Strain along [001] under uniaxial stress needed for a given volume per atom of NbWAs2P2 (Cm)

The question is at which strain along [001] under uniaxial stress the volume per atom of NbWAs2P2 (Cm) reaches 16.928 Å³, within 0.020 Å³. Calculations with PET-OMat-S in UPET answer it. Runs are available only at -3, -1.5, 0, +1.5 and +3 %.

At 0 %, the first run gives 16.884 Å³. The last result was too low. The next setting was chosen on the side indicated by a known effect. That effect is that stretching a crystal usually gives it more volume. With +1.5 %, the value is 17.001 Å³. The search ends without a match. The target of 16.928 Å³ falls between the results for 0 % and +1.5 %. These are adjacent settings. Neither is within the tolerance. 0 % comes closest, at 16.884 Å³. Interpolating linearly gives about +0.6 %.